### Nb2AlC (P6_3/mmc): mean nearest-neighbour distance as a function of pressure

Which pressure gives Nb2AlC (P6_3/mmc) a mean nearest-neighbour distance of 2.335 Å? The tolerance is 0.002 Å. Runs with PBE in VASP settle this. Only the settings 0, 3, 6 and 12 GPa are available for runs.

At 0 GPa the result is 2.358 Å. The value so far is too high. It is known that pressure usually brings the atoms closer together. The next setting is chosen on the side this points to. That setting is 6 GPa. It gives 2.336 Å. This is close enough to the target. No further runs are needed.